With r2SCAN in VASP, the formation energy of 15 crystals that contain tantalum is calculated in turn to find one within 0.1000 eV/atom of −1.9430 eV/atom. The mean atomic mass of each candidate is already known:

| candidate | mean atomic mass (u) |
|---|---|
| TaNb2MoAs4 (Pmm2) | 95.30 |
| TaVWN3 (Amm2) | 76.29 |
| TiTa2NbO8 (Cmmm) | 52.56 |
| TaNbMo2As8 (Cm) | 88.76 |
| TaNbIr6 (P-6m2) | 178.40 |
| SrLi2Ta2O7 (I4/mmm) | 47.95 |
| TaHO2 (P4/mmm) | 53.49 |
| ScTaO4 (P2_1) | 48.32 |
| Ta2W2Si7Ge (Imm2) | 83.23 |
| Ta3NbW2C6 (P-62m) | 89.63 |
| Ta2NbCr3N6 (P31m) | 57.90 |
| Sr2ScTaO6 (P4/mmm) | 49.71 |
| Ta2NbSb (Ama2) | 144.14 |
| Ta2Bi3N3O4 (I-4m2) | 91.24 |
| TaSi2 (P6_422) | 79.04 |

For crystals that contain tantalum, earlier results link a higher mean atomic mass to a higher formation energy in most cases, which guides the choice of candidate.

For Sr2ScTaO6, the first candidate, the formation energy is −3.4585 eV/atom.

That is too low, so a crystal with a higher mean atomic mass comes next: TaNb2MoAs4, with 95.30 u. It gives −0.6200 eV/atom.

A straight line through the last two results puts the target at a mean atomic mass of about 74.05 u. Of the crystals left, TaVWN3 comes nearest (76.29 u), and it gives −0.9702 eV/atom.

This is more than the target, which points toward a lower mean atomic mass. TiTa2NbO8, with 52.56 u, gives −2.9703 eV/atom.

The last two results, joined by a straight line, suggest a mean atomic mass of about 64.75 u. Among the rest, Ta2NbCr3N6 (57.90 u) is nearest. It gives −0.7499 eV/atom.

The value is too high, so TaHO2 is tried next for its lower mean atomic mass of 53.49 u. It gives −1.9803 eV/atom.

Being close enough to −1.9430 eV/atom, this crystal ends the search.